Which of 10 crystals that contain zinc has a minimum optical phonon frequency of 87 cm⁻¹, within a tolerance of 3 cm⁻¹? To answer this, the minimum optical phonon frequency of individual candidates is calculated in turn with r2SCAN+D3(BJ)-ATM in the unnamed plane-wave code.

The following table lists the mean nearest-neighbour distance of the candidates, taken from earlier calculations.

| candidate | structure | mean nearest-neighbour distance (Å) |
|---|---|---|
| HfZn2SiO6 | R3 | 1.86 |
| ZnCl2 | R-3m | 2.46 |
| MgZn3O4 | P3m1 | 1.97 |
| MgZnO2 | R3m | 1.96 |
| Zn3CdS4 | P-43m | 2.36 |
| ZnCO3 | R-3c | 1.45 |
| ZnCd2C3N6 | C2/m | 1.49 |
| Zn2CdTe3 | I-4m2 | 2.67 |
| Mg3ZnTe4 | P-43m | 2.71 |
| ZnS | wurtzite | 2.32 |

Among crystals that contain zinc, a larger mean nearest-neighbour distance has generally been found to accompany a lower minimum optical phonon frequency in earlier results. The selection of candidates is guided accordingly.

For ZnS, the first crystal considered, the minimum optical phonon frequency comes out as 71 cm⁻¹. Since the result falls short of the target, the next candidate is chosen with a smaller mean nearest-neighbour distance. This is MgZn3O4, with a mean nearest-neighbour distance of 1.97 Å, and its calculation yields 74 cm⁻¹. This value is too low, so a crystal with a smaller mean nearest-neighbour distance is considered next: HfZn2SiO6, whose mean nearest-neighbour distance is 1.86 Å. It gives 73 cm⁻¹. Against the expected tendency, HfZn2SiO6 takes the value further from the target. Evidently, the mean nearest-neighbour distance does not determine the outcome on its own. To raise the result, a candidate with a smaller mean nearest-neighbour distance is selected, namely ZnCd2C3N6 (1.49 Å). It yields 86 cm⁻¹. With this result, the crystal sought has been found, the target of 87 cm⁻¹ having been met after four runs.